Which of 9 crystals that contain carbon has a density of 6.15 g/cm³, within 0.30 g/cm³? The density is calculated for one candidate at a time with PET-OMat-S in UPET.

The mean atomic mass of each candidate is already known and is listed below.

```
candidate   structure  mean atomic mass (u)
BaTeCNCl       P2_1/m                    65
Hf2WMo2C5        R-3m                    79
Sc3PbC          Pm-3m                    71
Si2Ge3Sn2C       Fmm2                    65
TiNb4CN4         C2/m                    49
HfNbW2C3          R3m                    96
TaBC2          P6_3mc                    54
SiP2C              P1                    26
Si5Ge2C           I-4                    37
```

In earlier results for crystals that contain carbon, the density is mostly higher when the mean atomic mass is higher. This is used to choose the next candidate.

For BaTeCNCl, the first candidate, the density comes out as 3.84 g/cm³. This is too low, so the next candidate has a higher mean atomic mass: Hf2WMo2C5, with 79 u. It gives 11.75 g/cm³. Joining the last two results by a straight line, the target corresponds to a mean atomic mass near 69 u. Next is Sc3PbC, at 71 u, giving 6.19 g/cm³. This crystal meets the criterion, so no further candidates are checked.